For La2CoNi (R3m), we look for the pressure that brings the density to 7.4 g/cm³, within 0.1 g/cm³. Each setting is calculated with rev-vdW-DF2, using CP2K. Only the following settings can be run: 0, 2, 4 and 6 GPa.

We start at 0 GPa and obtain 6.5 g/cm³.

So far the result is too low. From physics we know that pressure raises the density. Following that, the next run is at 4 GPa, which gives 7.1 g/cm³.

From the last two results, a straight line meets the target at roughly 6.0 GPa. The run at 6 GPa, the closest available, gives 7.4 g/cm³.

The result falls within the tolerance. No further runs are needed.